Calculations with PET-OMat-S in UPET were used to determine the biaxial strain in the (001) plane at which AlCuTe2 (I-42d) attains a mean nearest-neighbour distance of 2.6072 Å, within 0.0009 Å. Only the settings -2.4, -1.6, -0.8 and 0 % are accessible in the present set of runs.

At 0 %, the initial calculation yields 2.6139 Å.
At this stage the result was too high. It is known that stretching a crystal usually moves its atoms apart, so -1.6 % was chosen next, giving 2.6021 Å.
A straight line through the last two runs reaches the target at about -0.91 %. The nearest available setting, -0.8 %, gives 2.6077 Å.
The result agrees with the target of 2.6072 Å within the tolerance, so the search stopped here.